Aim: among 13 crystals with the rock-salt structure, find one with a lattice parameter a of 6.53 Å, within 0.08 Å. Candidates are calculated one by one with rVV10 in Quantum ESPRESSO.

The mean atomic mass of each candidate is already known:

| candidate | mean atomic mass (u) |
|---|---|
| LaSb | 130.34 |
| InP | 72.90 |
| ScN | 29.48 |
| LaBi | 173.94 |
| InSe | 96.90 |
| InN | 64.41 |
| NbN | 53.46 |
| InTe | 121.21 |
| LaP | 84.94 |
| ZrAs | 83.07 |
| ZrSi | 59.65 |
| GeTe | 100.11 |
| PbS | 119.63 |

The choice is guided by earlier results for crystals with the rock-salt structure: a higher mean atomic mass has mostly come with a larger lattice parameter a.

The search starts with ZrAs, which gives 5.52 Å. The result is too low. Next comes LaSb, whose mean atomic mass is higher (130.34 u). It gives 6.58 Å. This crystal fits the target, so the search stops here.